**Volume per atom of ZnNiCu2 (P4/mmm) as a function of biaxial strain in the (001) plane**

A series of PBEsol calculations with the unnamed plane-wave code was used to identify the biaxial strain in the (001) plane at which the volume per atom of ZnNiCu2 (P4/mmm) comes to 11.48 Å³, within 0.01 Å³. Calculations are available only at the following settings: -1, 0, +1 and +2 %.

The first setting, 0 %, gives a value of 11.40 Å³. Because stretching a crystal usually gives it more volume, a value that is too low indicates on which side the target lies. The next run was therefore made at +1 % and yielded 11.48 Å³. The result is within the tolerance, so no further runs were required.